We have 14 crystals that contain aluminium and want one with a minimum direct gap of 1.8 eV, give or take 0.1 eV. Each candidate gets its own RPBE calculation in GPAW 26.7.0. We take the structures as relaxed with PBEsol and do not relax them again.

The following table gives the known mean atomic mass of each candidate.

```
candidate            mean atomic mass (u)
ScAlInN3 (P2_1)                        38
Al5Ga2InSb2As6 (Pm)                    68
InAlN2 (P3m1)                          42
Al6Sb5As (Pm)                          70
Al3InO6 (Pc)                           29
AlGa3O6 (Cm)                           33
InAlSb2 (P3m1)                         96
AlGaInN3 (P2_1)                        42
ScAl2In3N6 (P31m)                      44
ScAl2Ga3N6 (P31m)                      33
Al2Ga4SbP5 (Cm)                        51
AlGaInN3 (P3m1)                        42
AlIn2N3 (P3m1)                         50
SrHfAl2O6 (P4/mmm)                     42
```

Earlier results for crystals that contain aluminium show that those with a higher mean atomic mass mostly have a smaller minimum direct gap. This trend guides the choice of candidates. Al5Ga2InSb2As6 goes first, with a minimum direct gap of 0.7 eV. Since the value lies below the target, we choose AlIn2N3 for its lower mean atomic mass, 50 u. Its result is 0.4 eV. AlIn2N3 goes the wrong way, which shows that the mean atomic mass alone does not decide the outcome. We carry on. To raise the value, we try Al3InO6, with a mean atomic mass of 29 u, which is lower. It returns 3.7 eV. Too high. We turn to ScAl2In3N6, whose mean atomic mass is higher at 44 u, and obtain 1.4 eV. To raise the value, we try ScAlInN3, with a mean atomic mass of 38 u, which is lower. It returns 2.8 eV. To bring the value down, we try AlGaInN3 (P2_1), with a mean atomic mass of 42 u, which is higher. It returns 1.8 eV. The result meets the target of 1.8 eV, so this crystal is the answer.